The mean nearest-neighbour distance of Ge2BiSbTe5 (Cm) was to be brought to 2.64 Å, within 0.01 Å, by choice of the share of Te replaced by Se. The runs used LDA in CP2K 2026.2. No runs were possible between or beyond the listed settings, which were 0, 20, 60, 80 and 100 %.

The search began at 0 %, which gave 2.84 Å. After the first run at an extreme setting gave a value that was too high, the search was limited to settings on one side. The result for 60 % was 2.68 Å.

A straight line through the last two runs reached the target at about 75 %. The nearest setting available, 80 %, gave 2.66 Å. A linear estimate from the last two runs put the target at about 100 %. The run was made at 100 %, the nearest available, and gave 2.64 Å. This met the target of 2.64 Å: at 100 %, the value was 2.64 Å, after four runs.